For SiO2 (P6_322), the question is which share of Si replaced by Sn gives a lattice parameter c of 9.46 Å, with a tolerance of 0.08 Å. The runs use PBEsol in GPAW. Calculations are available only at 0, 25, 50, 75 and 100 %.

Starting at 25 %, the result is 9.05 Å.

The result lies below the target. Since one run cannot show the direction, a second one is made at 50 %. It yields 9.41 Å.

The result is within the tolerance, and with that the search is complete after two runs.